We searched for the isotropic strain that gave Ru (hcp) an energy above the undeformed crystal of 104 meV/atom, within 5 meV/atom. The calculations used r2SCAN in the unnamed code. The available settings were +0.5, +1, +1.5, +2, +2.5 and +3 %. No others could be used.

The first run was at +1 %. It gave 12 meV/atom. The energy rises as the crystal is deformed further. The value so far was too low, so this fixed the side to search. We ran +1.5 % and obtained 27 meV/atom.

The direction was right and the step too short. So we tried +2 %, further on. The value was 47 meV/atom. That moved toward the target, but too little. We went further, to +3 %. It gave 103 meV/atom. This lay within the tolerance of the target, so we stopped.

Here is the full record of runs, from first to last.

| strain (%) | energy above the undeformed crystal (meV/atom) |
|---|---|
| 1 | 12 |
| 1.5 | 27 |
| 2 | 47 |
| 3 | 103 |